### Which biaxial strain in the (111) plane gives AlAs (zinc blende) the wanted density

At which biaxial strain in the (111) plane does the density of AlAs (zinc blende) reach 3.64 g/cm³, within 0.01 g/cm³? MACE-MPA-0 calculations in MACE 0.3.16 answer this. Calculations are available only at -1, -0.5, 0, +0.5 and +1 %.

Starting at 0 %, the value is 3.62 g/cm³. The current value is too low, and stretching a crystal usually lowers its density. This points to -0.5 % as the next setting. It gives 3.64 g/cm³. The result lies close enough to 3.64 g/cm³, within the tolerance, and the search is complete.